Which of 15 crystals of three elements reaches an elastic constant C13 of 113 GPa, within 5 GPa? Candidates are calculated one after another with MACE-MPA-0 in MACE. Earlier calculations provide the following volumes per atom for the candidates.

```
candidate  structure  volume per atom (Å³)
Cu2AgPt        I-4m2                14.459
CsRbCl2        P-3m1                39.953
CrMoN2          R-3m                 9.627
Fe9NiPd2      P4/mmm                12.601
GdAlHg      P6_3/mmc                23.080
CoNiMo2         P3m1                13.521
Ga6Sb5As        P3m1                28.839
MnCoGe2       P6/mmm                14.383
HfTiC            R3m                14.729
La5ScO9           R3                16.173
Al2InN3         P3m1                12.231
NiIrSn4       P4/mmm                21.338
NiPdGe          P3m1                14.314
Al3CuAg         P3m1                16.569
Zn2TeS           R3m                24.699
```

The choice is guided by earlier results for crystals of three elements: where the volume per atom is larger, the elastic constant C13 is mostly lower.

The first candidate is NiIrSn4, with an elastic constant C13 of 64 GPa. The result is below target. Next is CoNiMo2, with a smaller volume per atom of 13.521 Å³, giving 123 GPa. Estimating linearly, the target corresponds to a volume per atom of about 14.846 Å³. HfTiC, at 14.729 Å³, is run next and gives 75 GPa. To raise the value, MnCoGe2 (volume per atom 14.383 Å³, so smaller) is tried: 59 GPa. MnCoGe2 does not follow the rule of thumb. Its result moved away from the target, so volume per atom alone does not decide. NiPdGe follows, chosen for its smaller volume per atom of 14.314 Å³. Result: 110 GPa. The target is met within the tolerance, and this crystal ends the search.